## Screening crystals that contain nitrogen for a target minimum direct gap

Among 11 crystals that contain nitrogen, one with a minimum direct gap of 0.5 eV ± 0.1 eV is sought. Each candidate is calculated in turn, using LDA in GPAW 26.7.0. Known mean atomic mass for all candidates:

```
candidate  structure  mean atomic mass (u)
Zn2SiGeN4       P2_1                    36
Sc2BrNF2       P-6m2                    37
InAlN2            Cm                    42
Os2P2NF           Pc                    79
Hf5GeN8           Pm                    77
Li4IN           R-3m                    28
ScInN2          Pmmn                    47
GaB3AsN3          Cm                    27
Si5SnN8          I-4                    27
Al3InP3N        Pmm2                    38
AlBN2            R3m                    16
```

Guide for the choice: in earlier results on crystals that contain nitrogen, those with a higher mean atomic mass mostly had a smaller minimum direct gap.

The first candidate is AlBN2, with a minimum direct gap of 3.9 eV. A candidate with a higher mean atomic mass should bring the value down. The next one is Hf5GeN8, whose mean atomic mass is 77 u, and it gives 1.4 eV. Above target. Os2P2NF, whose mean atomic mass is higher at 79 u, gives 0.5 eV. This crystal is the one sought. Search complete.